## Picking out one of the crystals of space group P-43m by its band gap

We search 12 crystals of space group P-43m for a band gap of 0.717 eV, within 0.080 eV, calculating one candidate at a time with PBEsol+D3 in SIESTA. We already know the formation energy of each candidate from previous calculations. The values are as follows.

```
candidate   formation energy (eV/atom)
BaNa3LuSe4                       -1.22
Na3CaLuSe4                       -1.24
Al3BAs4                          -0.23
Zn4TeSe3                         -0.46
Hg4TeSe3                         -0.15
Ca4H7F                           -1.14
Mg4TeSe3                         -1.11
Cd4TeSe3                         -0.45
Al3BN4                           -1.47
Cs3KNa4Se4                       -1.08
Ga4As3P                          -0.34
Al4As3P                          -0.47
```

The choice follows a trend seen in earlier results for crystals of space group P-43m. Those with a higher formation energy mostly have a smaller band gap.

1. Our first choice, Al3BN4, yields 3.214 eV.
2. Since the value lies above the target, we move to a higher formation energy and take Al3BAs4, at -0.23 eV/atom. It yields 0.669 eV.

With this crystal the search is complete after two runs, since it is the one we are looking for.